The target was an effective hole mass of 1.281 mₑ for In2Ge2O7 (C2/m), within 0.008 mₑ, reached by varying the strain along [001] under uniaxial stress. The calculations used PBE+D3 in CP2K 2026.2. The calculations used structures relaxed beforehand with PBEsol. Runs were possible only at -2.4, -1.2, 0, +1.2 and +2.4 %.

A first calculation at 0 % returned 1.328 mₑ. Too high, but one point did not fix the direction. A second run at +2.4 % gave 1.397 mₑ. The last two results, joined by a straight line, pointed to about −1.6 %. The nearest setting was −1.2 %, which gave 1.281 mₑ. That met the target of 1.281 mₑ within the tolerance, which closed the search.